Search over pressure for a wanted density of Rb2Te (P6_3/mmc)

Calculations with LDA in VASP determine the pressure that brings the density of Rb2Te (P6_3/mmc) to 4.6 g/cm³ within 0.1 g/cm³. Runs are possible only at 0, 1.5, 3, 4.5 and 6 GPa.

At 0 GPa: 4.3 g/cm³.

The value so far is too low. Since pressure raises the density, the next setting is 1.5 GPa, which gives 4.6 g/cm³.

That matches 4.6 g/cm³ within tolerance, and the search stops here, after two runs.